# The biaxial strain in its plane at which TaInPCl (single layer) reaches a target minimum optical phonon frequency

We want to find the biaxial strain in its plane at which the minimum optical phonon frequency of TaInPCl (single layer) reaches 22.98 cm⁻¹, within 0.50 cm⁻¹. We answer this with calculations using PBE in GPAW. Only the following settings are possible for the runs: -1.5, 0, +1.5 and +3 %.

We start at +3 %. The result is 13.22 cm⁻¹. The search started at one end of the range, and the result was too low. That leaves only the settings on one side. I chose +1.5 % for the next run. The result was 19.52 cm⁻¹. Fitting a straight line to the last two runs, we expect the target at about +0.7 %. We run at 0 %, as close as we can get. The result is 21.43 cm⁻¹. A linear estimate from the last two runs gives about -1.2 %. The closest setting we have is -1.5 %. The run there gives 23.24 cm⁻¹. This is within the tolerance of the target, so the search ends.